This search determines the share of Te replaced by Se that brings the band gap of Cd2Pb3Te5 (C2/m) to 0.47 eV (tolerance 0.02 eV). Each run is an r2SCAN calculation in VASP. Runs are available only at 20, 60, 80 and 100 %.

The search starts at 80 %, where the value is 0.61 eV. The result is above the target. To learn the direction, a run at 100 % follows, which gives 0.75 eV.

From the last two runs, a straight line places the target at roughly 60 %, so the nearest available setting, 60 %, is run next and gives 0.48 eV. The result matches the target of 0.47 eV within the tolerance, so the search stops after three runs.